Among 9 crystals that contain carbon, we want the one whose density lies within 0.4 g/cm³ of 4.8 g/cm³. We calculate the density for one candidate at a time with LDA, using SIESTA 5.4.2.

Each candidate's mean atomic mass is known beforehand and appears in the table below.

<table>
<tr><th>candidate</th><th>mean atomic mass (u)</th></tr>
<tr><td>Nb2MoCN2 (P-6m2)</td><td>53.63</td></tr>
<tr><td>Ca3TeC (Pm-3m)</td><td>51.97</td></tr>
<tr><td>VW2CN2 (Amm2)</td><td>76.44</td></tr>
<tr><td>TaNb3C4 (Pm-3m)</td><td>63.46</td></tr>
<tr><td>ZrSi3Ge2C2 (P3m1)</td><td>43.10</td></tr>
<tr><td>Hf3AlC (Pm-3m)</td><td>114.89</td></tr>
<tr><td>Ta2CN (P-3m1)</td><td>96.98</td></tr>
<tr><td>Si3Ge2C3 (Fmm2)</td><td>33.19</td></tr>
<tr><td>Ta3WC4 (Pmmm)</td><td>96.84</td></tr>
</table>

Among crystals that contain carbon, a higher mean atomic mass has mostly gone with a higher density in earlier results, and this guides which candidate to try next. Run 1: Si3Ge2C3, giving 4.2 g/cm³. To bring the value up toward the target, we try a higher mean atomic mass. ZrSi3Ge2C2, at 43.10 u, gives 4.8 g/cm³. This is close enough to the target, and the search among the candidates ends here after two runs.